**Finding the biaxial strain in the (001) plane at which Mg2AlAgSe4 (I-42m) reaches a target birefringence**

Here the task is to tune the biaxial strain in the (001) plane until the birefringence of Mg2AlAgSe4 (I-42m) is -0.0879, within 0.0010. The runs are done with PBEsol in VASP. In this exercise, calculations are limited to 0, +0.8, +1.6 and +2.4 %.

Starting at 0 %, we obtain -0.0624.
With +0.8 %, the next run gives -0.0708. This is the only direction left, because the first run used the last setting at one end of the range and its value was too high.
A straight line through the last two runs reaches the target at about +2.43 %. The nearest available setting is +2.4 %, which gives -0.0874.
This lies within the tolerance of the target, so no further runs are needed.